This entry records a search over thickness of a film with (100) faces for SnPb (Pmma). The target is a surface energy of 0.46 J/m², within 0.01 J/m², and each run is a PBEsol calculation in VASP. The available runs cover 4.7, 7.1, 9.5 and 11.8 Å and nothing in between.

Starting at 11.8 Å, I obtain 0.52 J/m².

My first run used a setting at one end of the available range, and the value came out too high. That left only the settings on one side. I ran 9.5 Å next, and it gave 0.46 J/m². That is close enough, so no further runs were needed.